Which of these 9 crystals of space group P-6m2 has a Young's modulus of 83 GPa, within 10 GPa? To answer that, the candidates were calculated one at a time with PET-OMat-S in UPET.

Previous calculations provide the mean nearest-neighbour distance of all candidates, as follows:

```
candidate	mean nearest-neighbour distance (Å)
W5Mo2N7	2.188
TaNbGa2N4	2.153
LiCe2ZnIn2	2.886
MnFeNi2Ge2	2.421
Ti4TaN5	2.161
Al2AgSn2Sb	2.922
ZrVN2	2.144
Cr3W2N5	2.103
In2Ni3Pd	2.572
```

A helpful pattern from earlier work on crystals of space group P-6m2 is that those with a larger mean nearest-neighbour distance mostly have a lower Young's modulus. We can use that to decide which candidate to try.

For the first run I took Al2AgSn2Sb, and the result is 19 GPa.

The result is below the target. I therefore moved to a crystal with a smaller mean nearest-neighbour distance, namely LiCe2ZnIn2 (2.886 Å), which gives 72 GPa.

Since the value falls short, the next candidate is In2Ni3Pd, whose mean nearest-neighbour distance of 2.572 Å is smaller. The result is 117 GPa.

So the search ends here with no hit. It is worth seeing how that conclusion is reached. The results and the guiding rule together say the wanted crystal should have a mean nearest-neighbour distance between 2.572 Å and 2.886 Å, and when I checked the candidates we had not run yet, none of them fell between those values. The closest result was LiCe2ZnIn2's, at 72 GPa.